The task is to find, among 11 crystals of space group R3m that contain germanium, one whose elastic constant C44 is 30.61 GPa within 1.00 GPa. Candidates are calculated one by one with SevenNet-l3i5, using SevenNet. The table that follows lists the mean nearest-neighbour distance of each candidate, taken from earlier calculations.

| candidate | mean nearest-neighbour distance (Å) |
|---|---|
| BeGeAs2 | 2.32 |
| Si3Ge7 | 2.43 |
| Zn2Ge2C3 | 1.99 |
| Ge2SnPb | 2.69 |
| GeSnTeSe | 2.86 |
| Si11Ge3 | 2.38 |
| MgZn3GeO6 | 1.98 |
| Si3Ge5Sn2 | 2.48 |
| Ge4SeS7 | 2.45 |
| Ge4Sn5Pb | 2.69 |
| CdGeAsP | 2.44 |

Among crystals of space group R3m that contain germanium, a larger mean nearest-neighbour distance has mostly gone together with a lower elastic constant C44 in earlier results, and the search makes use of this.

Calculated first, Si11Ge3 has an elastic constant C44 of 39.52 GPa. This is too high, so a crystal with a larger mean nearest-neighbour distance comes next: Ge2SnPb, with 2.69 Å. It gives 10.12 GPa. The linear estimate from the last two results is a mean nearest-neighbour distance of about 2.47 Å. Closest to this among those left is Si3Ge5Sn2 at 2.48 Å, giving 18.87 GPa. This is too low, so a crystal with a smaller mean nearest-neighbour distance comes next: Si3Ge7, with 2.43 Å. It gives 31.30 GPa. Here the target of 30.61 GPa is met, and the crystal in question has been found after four runs.